# Finding the biaxial strain in the (100) plane that gives Mg3Al2N4 (C2/c) a chosen minimum direct gap

The question here is at which biaxial strain in the (100) plane the minimum direct gap of Mg3Al2N4 (C2/c) reaches 3.60 eV, within 0.01 eV. I answered it with HSE06@PBE calculations in GPAW. These calculations start from structures that had already been relaxed with PBE. Runs are possible only at the following settings: 0, +1, +2 and +3 %.

A first run is made at 0 %. It gives 3.90 eV. A value above the target at the end of the range leaves only one direction open. The run with +1 % comes next and gives 3.81 eV.

Following a straight line through the last two points, the target lies near +3.3 %. The next run is therefore at +3 %. It gives 3.60 eV. The result matches 3.60 eV within the tolerance. So the search stops after three runs.